**Finding a crystal with a chosen minimum optical phonon frequency among crystals of space group Cm that contain silicon**

This section searches 10 crystals of space group Cm that contain silicon for a minimum optical phonon frequency of 57 cm⁻¹, with a tolerance of 2 cm⁻¹. The minimum optical phonon frequency is calculated for each candidate in turn, with PET-OMat-S in UPET.

The candidates and their bulk modulus, as found in earlier calculations, are as follows.

| candidate | bulk modulus (GPa) |
|---|---|
| Ni5Pt3Si8 | 169.1 |
| Si7Ge8C | 77.2 |
| Si4Ge3SnC2 | 94.7 |
| Hf6CoNi3Si6 | 166.1 |
| HfVSi8C10 | 192.8 |
| SiGe | 72.2 |
| Ni7IrSi8 | 170.5 |
| SiSnC8 | 260.7 |
| Si10GeSn | 76.4 |
| SiGe4Sn5 | 45.2 |

Among crystals of space group Cm that contain silicon, a higher bulk modulus has mostly gone with a higher minimum optical phonon frequency in earlier results, and the search uses this as a guide. First, SiGe4Sn5 is calculated. Its minimum optical phonon frequency is 41 cm⁻¹. That is too low, so a crystal with a higher bulk modulus comes next: Si10GeSn, whose bulk modulus is 76.4 GPa. It gives 58 cm⁻¹. Since the value is within the tolerance, this crystal is the answer, and no further crystals need to be checked.